### Finding the strain along [111] under uniaxial stress that gives PbSe (rock salt) a chosen mean nearest-neighbour distance

The question here is at which strain along [111] under uniaxial stress the mean nearest-neighbour distance of PbSe (rock salt) comes within 0.0005 Å of 3.0754 Å. I answered it with HSE06 calculations in the unnamed code. The answer has to come from runs at -3.6, -2.4, -1.2 and 0 %, as I cannot run at any other setting.

My first run was at 0 %, and the result is 3.0857 Å. The current value is too high. From physics, stretching a crystal usually moves its atoms apart. The next setting is therefore -2.4 %, and there the value is 3.0783 Å. Taking the last two runs and joining them by a straight line gives about -3.3 % for the target. Running -3.6 %, the closest available, gives 3.0751 Å. That result lies close enough to the target of 3.0754 Å, and the search stops after three runs.